## Searching crystals that contain lanthanum for a given mean nearest-neighbour distance

Let's find a crystal among 10 crystals that contain lanthanum whose mean nearest-neighbour distance is 2.5470 Å, within 0.0400 Å. We run SIESTA 5.4.2 with PBEsol+D3 on one candidate at a time.

We don't have to calculate the mean atomic mass. It is already known for all candidates:

```
candidate,structure,mean atomic mass (u)
LaB2BrO4,P-1,38
LaTeCl,P4/nmm,101
LaAlS3,R-3c,52
LaClO,P4/nmm,63
LaAlO3,cubic perovskite,43
LaB2ClO4,P-1,32
La2O3,P-3m1,65
La2SO2,P-3m1,68
LaAlSe3,R-3c,81
KLaSn2O6,I-42m,51
```

To choose the next candidate, we lean on earlier results for crystals that contain lanthanum, which show that those with a higher mean atomic mass mostly have a larger mean nearest-neighbour distance.

We begin with LaAlO3. The calculation gives 2.0380 Å. With the value below the target, La2SO2 is tried next for its higher mean atomic mass of 68 u. The result is 2.5210 Å. That settles it: this is the crystal we were looking for, found after two runs.